Among 13 crystals that contain cerium, one with a mean nearest-neighbour distance of 1.8513 Å, within 0.0200 Å, was sought. Candidates were calculated one after another with PBEsol, using GPAW 26.7.0.

Below, the already known mean atomic mass is listed for every candidate.

| candidate | structure | mean atomic mass (u) |
|---|---|---|
| CeCu2Si2 | I4/mmm | 64.7 |
| BaCeO3 | cubic perovskite | 65.1 |
| LaCeCo2Si2 | P4mm | 75.5 |
| CeRu2Si2 | I4/mmm | 79.7 |
| CeNi2B2C | I4/mmm | 48.5 |
| CeAg2Si2 | I4/mmm | 82.4 |
| CeAu2Si2 | I4/mmm | 118.0 |
| CeZrNi4 | F-43m | 77.7 |
| CeYCu4Si2Ge2 | P4mm | 68.5 |
| CeAlSn | I4_1md | 95.3 |
| CeYO3 | P3m1 | 55.4 |
| CeRh3B | Pm-3m | 91.9 |
| LaCeOs4 | F-43m | 173.3 |

In earlier results for crystals that contain cerium, those with a higher mean atomic mass tended to have a larger mean nearest-neighbour distance. Candidates were chosen with this in mind. First, CeZrNi4 was taken, giving a mean nearest-neighbour distance of 2.6028 Å. Since the value exceeded the target, the next candidate was CeNi2B2C, with a lower mean atomic mass of 48.5 u. Its result was 1.8625 Å. This crystal matched the target of 1.8513 Å, and the search was ended after two runs.